## Tuning Sr2ZnBi2 (Ibam) to a chosen density by varying the strain along [001] under uniaxial stress

Using CP2K with PBE+D3, we search for the strain along [001] under uniaxial stress at which Sr2ZnBi2 (Ibam) has a density of 6.39 g/cm³, to within 0.01 g/cm³. Runs can be done at -1.2, 0, +1.2 and +2.4 %, but not at any setting in between or beyond.

The search begins at 0 %, with a result of 6.44 g/cm³.
So far the value is too high. Since stretching a crystal usually lowers its density, the next setting to try is +1.2 %, which gives 6.40 g/cm³.
This lies within the tolerance, and we stop here after two runs.